### A search over the share of Se replaced by S for a target density of HgSe (zinc blende)

Using VASP 6.6.1 at the LDA level, I search for the share of Se replaced by S that brings the density of HgSe (zinc blende) to 8.134 g/cm³, with a tolerance of 0.020 g/cm³. The settings available to me were 0, 25, 50, 75 and 100 %, and I have no results in between.

I begin at 50 %, where I find 8.033 g/cm³. The value lies below the target. With only one point I cannot tell the direction, so I try 25 % next and obtain 8.141 g/cm³. The result agrees with 8.134 g/cm³ within the tolerance, which concluded the search. In total I made two runs. I estimate by interpolation between the runs that 8.134 g/cm³ exactly is reached at about 26.6 %.